### Target lattice parameter b for ZrSi3O8 (Fmm2): search over share of Si replaced by Sn

The share of Si replaced by Sn is sought at which ZrSi3O8 (Fmm2) has a lattice parameter b of 12.967 Å, to within 0.100 Å. The lattice parameter b is calculated with PBE using VASP 6.6.1. Calculations are available only at the following settings: 0, 33.3, 66.7 and 100 %.

A first calculation at 33.3 % gives 13.525 Å.

Too high so far. The direction cannot be inferred from a single run, so the next run is at 66.7 %, with a result of 14.195 Å.

The linear estimate from the last two runs is about 5 %. The run is made at 0 %, the nearest available setting, and gives 13.023 Å.

The deviation from the target is within the tolerance. The search therefore ends.